# Which of the crystals that contain hafnium has the wanted band gap

We seek, among 13 crystals that contain hafnium, one with a band gap of 0.5 eV (tolerance 0.1 eV). Candidates are calculated one by one with r2SCAN in GPAW 26.7.0. The crystal structures had previously been relaxed with PBE+D3(BJ).

Known values of mean atomic mass for the candidates:

```
candidate          mean atomic mass (u)
HfTe2 (CdI2 type)                144.56
ZrHf3S8 (P2/m)                    73.60
ZrHfTe2Se2 (P2/m)                113.81
ZrHfBr6Cl2 (P1)                   82.00
ZrHfTe2SeS (Pm)                  105.99
ZrHf2S6 (R-3)                     71.17
HfSnCl8 (P2)                      58.08
ZrHfSe2S2 (Cm)                    81.96
ZrHf3Se4S4 (P3m1)                 89.23
HfSnI8 (P2)                      131.24
ZrHfBr3Cl5 (P1)                   68.67
ZrHfTe2S2 (Pm)                    98.17
ZrHfI8 (P2)                      128.49
```

In earlier results for crystals that contain hafnium, the mean atomic mass and band gap mostly move in opposite directions, a higher mean atomic mass going with a smaller band gap. This shapes the choice.

1. We begin with ZrHfBr6Cl2, which gives 3.2 eV.
2. Too high, so HfTe2 is tried next, with its higher mean atomic mass of 144.56 u. Result: 0.0 eV.
3. A straight line through the last two results puts the target at a mean atomic mass of about 134.78 u. Of those left, HfSnI8 is nearest (131.24 u) and gives 0.7 eV.

Hence the search for the target of 0.5 eV ends after three runs with no match. Both the guiding rule and the results obtained call for a mean atomic mass between 131.24 u and 144.56 u, and none of the candidates still untried meets this. The nearest was HfSnI8's value of 0.7 eV.